## Biaxial strain in the (110) plane as a control on the volume per atom of SnO2 (rutile)

I now ask what biaxial strain in the (110) plane brings the volume per atom of SnO2 (rutile) to 12.49 Å³, allowing a tolerance of 0.02 Å³. To find out, I carried out a series of LDA calculations in SIESTA 5.4.2. The available data are limited to the settings -0.75, 0, +0.75 and +1.5 %.

The first run, at 0 %, gives 12.19 Å³. The value so far is too low. Since stretching a crystal usually gives it more volume, I move to +0.75 %, which gives 12.34 Å³. The straight line through the previous two results meets the target near +1.50 %. I chose +1.5 % as the closest setting and obtained 12.49 Å³. This meets the target of 12.49 Å³ within the tolerance, which concludes the search.